This search finds the share of Li replaced by Ag for which the density of Li (fcc) equals 8.370 g/cm³ within 0.500 g/cm³. Calculations: PBEsol, VASP. The search is limited to 0, 25, 50, 75 and 100 %. Runs at other settings are not possible.

A first calculation at 100 % returns 10.760 g/cm³. The first run used an end setting and gave a value that was too high. Only settings on one side remain. The next is 75 %, which gives 8.606 g/cm³. This is within the tolerance, so the search ends.